For InSe (single layer), the strain along the line at right angles to a shortest lattice vector under uniaxial stress that gives a minimum direct gap of 1.52 eV, within 0.01 eV, is sought with PBE calculations in GPAW. The search is limited to runs at -1.2, 0, +1.2 and +2.4 %.

The first run, at -1.2 %, gives 1.59 eV. The first run used the extreme setting and gave a value that is too high, so only settings on one side remain. The next is 0 %, which gives 1.52 eV. The result lies within tolerance, and the search is complete after two runs.